The aim of this series of runs is to find the biaxial strain in the (001) plane at which the mean nearest-neighbour distance of CaTiO3 (cubic perovskite) reaches 2.0858 Å, within 0.0008 Å. Each run is a rigid-ion Morse calculation in LAMMPS. Because runs are possible only at -1, 0, +1 and +2 %, any setting outside this list lies beyond what the data set can address.

Starting at 0 %, the value obtained is 2.0833 Å. The result up to here was too low. Given that stretching a crystal usually moves its atoms apart, the appropriate next setting was +2 %, and it gave 2.0879 Å.

According to a linear estimate based on the last two runs, the target is reached at about +1.1 %. The nearest available setting is +1 %, where the result is 2.0853 Å. The result falls within the tolerance around the target 2.0858 Å, which ended the search after three runs.